# Adjusting the share of P replaced by As to obtain a chosen density of states near the Fermi level for MoP2 (C2/m)

The question addressed by these PBEsol calculations in VASP is at which share of P replaced by As the density of states near the Fermi level of MoP2 (C2/m) equals 0.39 states/eV per atom, within a tolerance of 0.01 states/eV per atom. Only the settings 0, 25, 50, 75 and 100 % were available for the runs.

The first run, at 0 %, gives 0.27 states/eV per atom. The opening run sat at one end of the available settings, and the value it produced was too low. The remaining candidates all lie on one side, so 25 % comes next. Its result is 0.32 states/eV per atom. A straight line through the last two runs reaches the target at about 60 %. The nearest available setting is 50 %, which gives 0.33 states/eV per atom. Since the change was in the right direction but too small, the next calculation goes further, to 100 %, and gives 0.39 states/eV per atom. At 100 %, the calculation gives 0.39 states/eV per atom, which meets the target of 0.39 states/eV per atom. In total, four runs were needed.